For Si2SnO6 (C2), the strain normal to the plane depends on biaxial strain in the (010) plane. The aim is a value of -0.35 %, within 0.07 %. The calculations are done with PBE in GPAW 26.7.0. The settings at which a calculation may be performed are restricted to -2.4, -1.2, +1.2 and +2.4 %.

The first run is at -1.2 %. It gives 0.38 %.

So far the result was too high. It is known that a crystal that is stretched in a plane usually gets thinner across it. That pointed to +2.4 % as the next setting. The run gave -0.56 %.

A linear estimate puts the target near +1.6 %. The nearest setting available is +1.2 %. There the result is -0.32 %.

The value is close enough to the target. No further runs are needed.